At what strain along [100] under uniaxial stress does the volume per atom of Co2SiGe (P2_1) reach 11.262 Å³, to within 0.007 Å³? This is answered with a series of MACE-MPA-0+D3(BJ) calculations in MACE 0.3.16. Runs are possible at -1.5, -0.75, 0, +0.75 and +1.5 % and at no other setting.

The first run, at 0 %, gives 11.194 Å³. At this point the result is too low. It is known that stretching a crystal usually gives it more volume, so the search moves to +0.75 %, obtaining 11.228 Å³. A straight line through the last two runs reaches the target at about +1.50 %. The nearest available setting is +1.5 %, which gives 11.263 Å³. The result is close enough to 11.262 Å³, and the search stops here after three runs.

For reference, the runs are tabulated below in the sequence in which they were made.

```
strain (%)  volume per atom (Å³)
0                         11.194
0.75                      11.228
1.5                       11.263
```